Calculations with PET-OMat-S in UPET 0.3.1 were run to find the pressure that brought the lattice parameter c of SiGeO4 (Cmmm) to 2.792 Å within 0.001 Å. The available runs covered 0, 1.5, 3 and 6 GPa, and nothing in between or beyond.

The first run, at 6 GPa, gave 2.786 Å. The last result was too low. The next setting, 3 GPa, was chosen on the side indicated by the fact that pressure usually shortens the lattice parameters. It gave 2.792 Å. This satisfied the target value, 2.792 Å, within the tolerance. The search was stopped after two runs.